### Strain along [001] under uniaxial stress needed for a chosen uniaxial stress in GeSe (Pnma)

For GeSe (Pnma), I need the strain along [001] under uniaxial stress that brings the uniaxial stress to 0.21 GPa, within 0.03 GPa. The runs use rev-vdW-DF2 in VASP. Runs are possible at -1.5, -0.75, +0.75 and +1.5 % only.

Starting point +0.75 %. Result: 0.13 GPa.

I need to correct a value that is too low. Given that more stretching needs more tensile stress, the setting to try is +1.5 %. It yields 0.26 GPa.

There is no setting to report. The target sits between the results for the adjacent settings +0.75 % and +1.5 %, and neither is close enough. Of the two, +1.5 % is closer (0.26 GPa). On a straight line between them, 0.21 GPa corresponds to about +1.21 %.